The candidates are 10 crystals that contain beryllium. The goal is a density of 3.3 g/cm³, within 0.2 g/cm³. Each candidate is calculated separately with PBE in VASP.

Each candidate's mean atomic mass is available before the search starts. The values are as follows.

\begin{tabular}{lrr}
\hline
candidate & structure & mean atomic mass (u) \\
\hline
Be3CdS4 & P-43m & 33.46 \\
Be3CdSe4 & C2 & 56.92 \\
Be3Te2Se & P-4m2 & 60.20 \\
ZnBe4Te & F-43m & 38.17 \\
Be3Te4 & Im-3m & 76.78 \\
BeH4 & I4/mmm & 2.61 \\
HfBe2Si2 & P-3m1 & 50.54 \\
Be6S & R-3 & 12.30 \\
TaBe & CsCl type & 94.98 \\
ZnBe5Se6 & P31m & 48.69 \\
\hline
\end{tabular}

Earlier results cover crystals that contain beryllium. They show that a higher mean atomic mass mostly comes with a higher density. The workflow uses this to pick candidates.

The first candidate is Be3Te2Se. Its density comes out as 3.8 g/cm³.

This result is too high. The next candidate therefore has a lower mean atomic mass. It is Be3CdSe4, with a mean atomic mass of 56.92 u. Its result is 4.7 g/cm³.

The rule of thumb fails for Be3CdSe4, whose result moved away from the target. This shows that the mean atomic mass does not explain everything. The search proceeds. Since the value is too high, the next crystal needs a lower mean atomic mass. ZnBe5Se6 has a mean atomic mass of 48.69 u. Its calculated value is 4.4 g/cm³.

The linear estimate through the last two points is a mean atomic mass of about 18.51 u. No remaining candidate matches it exactly. Be6S is nearest, at 12.30 u, and gives 2.0 g/cm³.

A linear estimate from the last two results points to a mean atomic mass of about 32.01 u. The closest remaining candidate is Be3CdS4, with 33.46 u. Its result is 3.2 g/cm³.

This crystal meets the tolerance. The search among candidates is complete.